Our task is to find the biaxial strain in the (0001) plane at which NiCu3 (R-3m) has an in-plane stress of -3.59 GPa, within 0.70 GPa. We shall do this by running PBEsol calculations in VASP 6.6.1. Runs are possible at -2, -1, +1 and +2 %, and at no other settings in between or beyond these.

A first run at -2 % returns -8.17 GPa.

With the value currently too low, we can use the fact that more stretching needs more tensile stress. This points us to +1 %, which gives 3.31 GPa.

A linear estimate from the last two runs points to about -0.8 %. The nearest setting we can use is -1 %, and it gives -3.80 GPa.

That is close enough to the target of -3.59 GPa, and we can stop.

The runs discussed above are collected in the table below, in the order in which they were carried out.

| strain (%) | in-plane stress (GPa) |
|---|---|
| -2 | -8.17 |
| 1 | 3.31 |
| -1 | -3.80 |